### Setting the share of Se replaced by S for a target volume per atom in WMoSe4 (P-6m2)

Which share of Se replaced by S brings the volume per atom of WMoSe4 (P-6m2) to 20.11 Å³, give or take 0.10 Å³? Runs with MACE-MPA-0+D3(BJ) in MACE settle it. The available runs cover 0, 25, 50, 75 and 100 % and nothing in between.

We start at 25 % and obtain 19.83 Å³. This falls short of the target, but with only one result the direction is unclear. A second run at 0 % gives 20.48 Å³. No setting reaches the target of 20.11 Å³. It lies between the results for the neighbouring settings 0 % and 25 %, but neither is within the tolerance. The closer of the two is 25 %, with 19.83 Å³, and a straight line between the two results meets the target at about 14 %.